**Share of Si replaced by Hf as a control on the density of Si2GeN4 (Pm)**

At which share of Si replaced by Hf would the density of Si2GeN4 (Pm) come to 3.90 g/cm³, within 0.20 g/cm³? We answered this with PET-OMAD-S runs in UPET. The available runs covered 0, 25, 50, 75 and 100 % and no other settings.

At 75 %, the first result was 6.94 g/cm³. The value was above the target, and the direction was not yet known, so we tried 25 % next. This gave 5.16 g/cm³. The last step went the right way but not far enough, so the next run was at 0 %. It gave 3.95 g/cm³. That result lay close enough to the target of 3.90 g/cm³, so no further runs were made.